The task is to find which of 12 crystals of space group Pm has an effective hole mass of 0.900 mₑ, within 0.030 mₑ. We calculate the effective hole mass for one candidate at a time with LDA in GPAW. All structures used here were first relaxed with PBE+D3(BJ). We start from the band gap of each candidate, which earlier calculations provide. The table shows the values.

```
candidate      band gap (eV)
Sb8Te4SeS7              0.42
Sb8Te5S7                0.36
SbAsSeSI2               1.11
Hf4SeS7                 0.61
Sb8Se5S7                0.81
Mo4TeSe6S               0.54
ZrHf3Se3S5              0.33
Sb8Se3S9                0.91
Ga3InSe4                0.34
Bi4Sb4Te6SeS5           0.34
ScBi2SbTe4Se2           0.53
Sb4Te3Se3               0.50
```

Among crystals of space group Pm, a larger band gap mostly goes with a larger effective hole mass, according to earlier results. That helps us decide which candidate to try.

First we calculate Sb4Te3Se3 and get 0.350 mₑ.

To bring the result up, we choose Sb8Se3S9, whose band gap of 0.91 eV is larger. Its result is 0.868 mₑ.

Since the result is too low, the next candidate should have a larger band gap. We take SbAsSeSI2 (1.11 eV) and get 0.959 mₑ.

The search stops here with no hit. Judging from the results and the selection rule, the band gap of the wanted crystal should lie between 0.91 eV and 1.11 eV, and no candidate left on the list has a band gap in that window. For reference, the nearest value came from Sb8Se3S9: 0.868 mₑ.